**Control of density in Ca (fcc) by pressure**

This section searches for the pressure that gives Ca (fcc) a density of 1.83 g/cm³, with a tolerance of 0.04 g/cm³. All runs use PBE, as implemented in the unnamed code. The available settings are limited to -2, -1, 0, 0.3, 0.7, 1.5, 3, 5, 7.5 and 10 GPa.

We start at 0 GPa, which gives 1.58 g/cm³.
So far the value is too low. The next setting, 5 GPa, is chosen on the side indicated by the fact that pressure raises the density, and it gives 1.95 g/cm³.
A linear estimate from the last two runs places the target near 3.38 GPa. The closest setting that can be run is 3 GPa, and it gives 1.81 g/cm³.
With this result inside the tolerance, the search is complete after three runs.